I looked for the strain along [010] under uniaxial stress at which Mo4Te6SeS (Pm) has a volume per atom of 23.558 Å³, allowing 0.010 Å³ either way, using r2SCAN+D3(BJ) in VASP. Please keep in mind that the runs are restricted to -1, -0.5, 0, +0.5 and +1 %.

I began at 0 %, which gave 23.697 Å³. With the result too high, I relied on the fact that stretching a crystal usually gives it more volume. That points towards -1 %, which gave 23.556 Å³. As this is within the tolerance, no further runs were needed. The search took two runs in total.